The question here is which of 9 films that contain phosphorus has an electron affinity of 4.609 eV, within 0.040 eV. The electron affinity is calculated for one candidate at a time with revPBE in GPAW 26.7.0. These calculations start from structures relaxed in a preceding step with PBE. For each candidate, the band gap is known from previous calculations. The values are as follows.

| candidate | crystal structure | film | band gap (eV) |
|---|---|---|---|
| Al4GaAs2P3(100) | Imm2 | 5.9 Å | 0.44 |
| AlGa4P5(100) | Imm2 | 3.9 Å | 2.09 |
| GaP(10-10) | wurtzite | 13.5 Å | 1.48 |
| AlInSbP(11-20) | R3m | 4.3 Å | 1.68 |
| AlIn3P4(010) | Cm | 8.3 Å | 1.54 |
| Ga4SbAsP2(100) | – | 8 Å, Sb at the surface | 1.47 |
| Ga3As2P(100) | Imm2 | 6.0 Å | 0.45 |
| AlGaSbP(11-20) | P3m1 | 4.1 Å | 1.66 |
| AlGaInP3(010) | Cm | 8.0 Å | 1.50 |

In earlier results for films that contain phosphorus, crystals whose band gap is larger mostly have an electron affinity that is smaller, which serves as a guide for the selection.

1. The search starts with Ga4SbAsP2(100), and the calculation gives 3.629 eV.
2. Since the result lies below the target, a crystal with a smaller band gap is taken next: Al4GaAs2P3(100), at 0.44 eV, which gives 4.946 eV.
3. With the last result too high, Ga3As2P(100) is chosen next for its larger band gap of 0.45 eV. Its calculation gives 4.551 eV.

The search finishes without success after three runs. The computed values, read together with the selection rule, narrow the expected band gap to the range from 0.44 eV to 0.45 eV, and no candidate that has not yet been run lies within it. The closest of the completed calculations was for Ga3As2P(100), which gave 4.551 eV.